The task is to find, among 8 crystals of space group C2/m, a crystal whose formation energy is −1.4157 eV/atom. A deviation of 0.0800 eV/atom is allowed. The calculations use MACE-MPA-0 in MACE 0.3.16, one crystal after another. Each candidate's mean nearest-neighbour distance is known from earlier calculations and is shown in the table.

| candidate | mean nearest-neighbour distance (Å) |
|---|---|
| TiInN2 | 2.1541 |
| Li5TaSe5 | 2.5749 |
| ScZnAu6 | 2.8807 |
| Hf2In2O7 | 2.0079 |
| ZrNb5C6 | 2.2477 |
| Ti3Pb2O8 | 2.0173 |
| Ti3CrN4 | 2.0672 |
| TaNb4C5 | 2.2350 |

What do earlier results tell us? For crystals of space group C2/m, the formation energy is mostly higher when the mean nearest-neighbour distance is larger. We pick candidates with this in mind.

First we calculate TaNb4C5. This gives −0.5689 eV/atom. Too high. We move to a smaller mean nearest-neighbour distance and choose Hf2In2O7 (2.0079 Å). This gives −2.6763 eV/atom. A straight line through the last two results puts the target at a mean nearest-neighbour distance of about 2.1437 Å. Of the crystals left, TiInN2 comes nearest, with 2.1541 Å. It gives −0.5499 eV/atom. Draw a straight line through the last two points. It meets the target near a mean nearest-neighbour distance of 2.0946 Å. The closest remaining candidate is Ti3CrN4 (2.0672 Å). The result is −1.4403 eV/atom. So this is the crystal we wanted. The search took four runs.